This section locates the pressure at which the calculated density of Nb2WMo (Pmm2) equals 12.17 g/cm³, within 0.04 g/cm³. All runs use PBE in VASP. Calculations are available only at 0, 4, 8, 12 and 16 GPa.

The first run, at 0 GPa, gives 11.44 g/cm³. 8 GPa is chosen next because the value is too low and pressure raises the density. This run gives 11.83 g/cm³.

The last two results, joined by a straight line, meet the target at roughly 15.0 GPa. At 16 GPa, the nearest setting, the calculation yields 12.19 g/cm³. This value falls inside the tolerance, which concludes the search.